At which thickness of a hydrogen-capped film with (111) faces does the ionisation energy of C (diamond) reach 4.212 eV, within 0.030 eV? This is answered by calculations with PBE in SIESTA. Calculations are available only at the following settings: 4.1, 8.2, 12.3 and 16.4 Å.

The search starts at 12.3 Å. The result there is 3.646 eV. This is too low. One run does not show which direction to take, so a second run is made at 8.2 Å, giving 3.794 eV. The value moved toward the target without reaching it, so we continue to 4.1 Å. The result is 4.211 eV. The result lies within the tolerance of the target value, and the search stops after three runs.

The table that follows summarizes every run above, ordered as performed.

| thickness (Å) | ionisation energy (eV) |
|---|---|
| 12.3 | 3.646 |
| 8.2 | 3.794 |
| 4.1 | 4.211 |